At what share of Sr replaced by Ca does the mean nearest-neighbour distance of Sr2HgSn (I4/mmm) come to 3.3420 Å? A result within 0.0070 Å is accepted, and each run is made with PET-MAD-S 1.6 in UPET. Only a limited set of settings is available for the calculations, namely 0, 25, 50, 75 and 100 %.

First, the calculation is carried out at 100 %. The result is 3.3174 Å.

The first run was made at the extreme setting, and the value obtained is too low. Only settings on one side remain, so 75 % is taken next. It gives 3.3418 Å. Since this lies within the tolerance, no further run is needed.